The question here is which share of Pd replaced by Pt brings the density of Pd (fcc) to 16.7 g/cm³ within 0.5 g/cm³. It is answered with PBEsol calculations in VASP. The choice is limited to 0, 25, 50, 75 and 100 %, because runs were possible only at these settings.

A first run at 25 % results in 14.6 g/cm³.

The value is too low. Since a single run does not show the direction, a second run follows at 50 %, giving 17.0 g/cm³.

This is within the tolerance, so the search ended after two runs.